At which pressure the density of NaN3 (R-3m) comes to 1.902 g/cm³, within 0.040 g/cm³, is settled here by calculations with PET-OMat-S in UPET 0.3.1. Within this work, runs are possible at 0, 3, 6 and 9 GPa and at no other settings.

At 0 GPa, the first run yields 1.775 g/cm³. It is known that pressure raises the density. With the present value too low, the next run therefore uses 3 GPa, which yields 1.971 g/cm³. The search ends without a match. Between 0 GPa and 3 GPa, which are neighbours among the available settings, the result passes the target of 1.902 g/cm³, yet both values stay outside the tolerance. Of the two, 3 GPa comes closest, at 1.971 g/cm³, and linear interpolation places the target near 1.9 GPa.